# Screening of crystals that contain copper for a target Fermi velocity

The question was which of 12 crystals that contain copper would reach a Fermi velocity of 2.517 ×10⁵ m/s, to within 0.200 ×10⁵ m/s. To answer it, the Fermi velocity was calculated for one candidate after another with PW91, using SIESTA 5.4.2. Before these calculations, all structures had been relaxed with PBE.

The mean atomic mass of each candidate was already known and is listed in the following table.

```
candidate	mean atomic mass (u)
CuO (P4_2/mmc)	40
TiCdNiCu (P4mm)	71
TiCoCu2 (Pmmm)	58
TiGaNiCu (P4mm)	60
AlCoCu (half-Heusler)	50
CuPt (WC type)	129
LuInCu2 (Heusler)	104
TiZnNiCu (P4mm)	59
NiCu2Ru (R3m)	72
LiTiNiCu (P4mm)	44
ScInCu2 (Heusler)	72
Cu3Pd (Cu3Au type)	74
```

Since earlier results for crystals that contain copper mostly paired a higher mean atomic mass with a higher Fermi velocity, this was used to decide which candidate to try.

First, TiCdNiCu was calculated, giving a Fermi velocity of 4.168 ×10⁵ m/s.

Because the result was too high, the search turned to a lower mean atomic mass. AlCoCu, with a mean atomic mass of 50 u, gave 2.495 ×10⁵ m/s.

This matched the target of 2.517 ×10⁵ m/s, and the search was stopped.